On the share of Fe replaced by Ni required for a given lattice parameter a of Fe (bcc)

The aim is to find the share of Fe replaced by Ni at which the lattice parameter a of Fe (bcc) equals 2.834 Å, within a tolerance of 0.001 Å. The calculations use PET-OMat-S in UPET. The set of settings at which calculations were possible is limited to 0, 3.12, 6.25 and 12.5 %.

At 3.12 %, the initial run yields 2.838 Å. Being too high, the first value calls for a second run, since the appropriate direction cannot be inferred from one result. At 6.25 %, the value is 2.842 Å.

The last step moved the value away from the target, so the next calculation is made on the other side, at 0 %. It gives 2.834 Å. This lies within the tolerance around the target of 2.834 Å, and the search ends after three runs.